The Young's modulus of Al2Ga2InAs5 (Cm) is to reach 102.25 GPa within 0.90 GPa. The share of As replaced by P needed is found by calculations with MACE-MPA-0 in MACE 0.3.16. Of all settings, only 20, 60, 80 and 100 % can be used for runs.

Starting at 60 %, the result is 98.10 GPa.

The value is too low, and the direction is not yet known. A second run at 80 % gives 102.88 GPa. The search is complete after two runs, as this result lies within tolerance.